**Finding the pressure at which Al2GaInSbAs3 (P2_1) reaches a target change in volume per atom**

At which pressure does the change in volume per atom of Al2GaInSbAs3 (P2_1) reach -5.2 %, within 0.4 %? Runs with PBEsol in Quantum ESPRESSO answer this. Only the settings 1.5, 3, 4.5 and 6 GPa are available for calculation, and no values in between can be run.

Starting at 4.5 GPa, the result is -6.0 %.
Since the result is too low and a single run says nothing about direction, 1.5 GPa is tried next. The result is -2.2 %.
Since the target falls between the results at 1.5 GPa and 4.5 GPa, the next run is at 3 GPa, between them. It gives -4.2 %.
No setting reaches the target. The neighbouring settings 3 GPa and 4.5 GPa bracket -5.2 %, but neither result is within the tolerance. The closer one is 4.5 GPa, at -6.0 %, and a straight line between the two results would reach the target at about 3.8 GPa.